The lattice parameter c of Al4SbAs3 (Pmm2) as the share of Sb replaced by P is varied

Using VASP and PBE, we look for the share of Sb replaced by P at which the calculated lattice parameter c of Al4SbAs3 (Pmm2) equals 5.79 Å, allowing a deviation of 0.01 Å. You are limited to the settings 0, 33.3, 66.7 and 100 %, and no runs can be made at values in between.

As a starting point we take 66.7 %, and the result is 5.73 Å.

Because the result is too low and a single run says nothing about the direction, we add a run at 0 %. The result is 5.85 Å.

A straight line through the last two runs reaches the target at about 33 %. The nearest available setting is 33.3 %, and it gives 5.79 Å.

This lies within the tolerance of the target, so the search ends here.